# The minimum direct gap across crystals that contain aluminium: a search for a set value

Among 12 crystals that contain aluminium, one with a minimum direct gap of 0.76 eV to within 0.10 eV is sought. Candidates are calculated one after another, using PBEsol+D3 in SIESTA. Before these calculations, all structures were relaxed with r2SCAN.

The following table lists the mean atomic mass, already known, for each candidate.

```
candidate   structure  mean atomic mass (u)
Al2SiO5           P-1                 20.26
Al2In3As5       I-4m2                 77.30
Al2In3N5        I-4m2                 46.85
AlGa2Ag3S6       P31c                 56.87
Al2In3P5        I-4m2                 55.33
Al2InN3        Cmc2_1                 35.13
Al2CdS4           I-4                 42.09
AlGa4P4N          R3m                 44.38
AlGaAg2Te4        I-4                102.86
GaAlN2           P3m1                 31.18
AlGa2In3P6         Pm                 58.06
AlAgTe2         I-42d                 97.51
```

Among crystals that contain aluminium, a higher mean atomic mass has in earlier results mostly gone with a smaller minimum direct gap, and the choice is made accordingly.

GaAlN2 is calculated first. Its minimum direct gap is 2.52 eV.

Since the value exceeds the target, the search moves to a higher mean atomic mass and takes AlGa2Ag3S6 (56.87 u). Its result is 1.27 eV.

A straight line through the last two results places the target at a mean atomic mass of about 67.35 u. Of the remaining candidates, AlGa2In3P6 comes closest, at 58.06 u, and gives 1.15 eV.

As the result lies above the target, AlAgTe2 is chosen next for its higher mean atomic mass of 97.51 u. It yields 1.22 eV.

Contrary to expectation from the mean atomic mass, the result for AlAgTe2 is further from the target. The search proceeds with the remaining candidates. Since the value exceeds the target, the search moves to a higher mean atomic mass and takes AlGaAg2Te4 (102.86 u). Its result is 0.75 eV.

This meets the target within the tolerance, and the crystal sought is thus identified.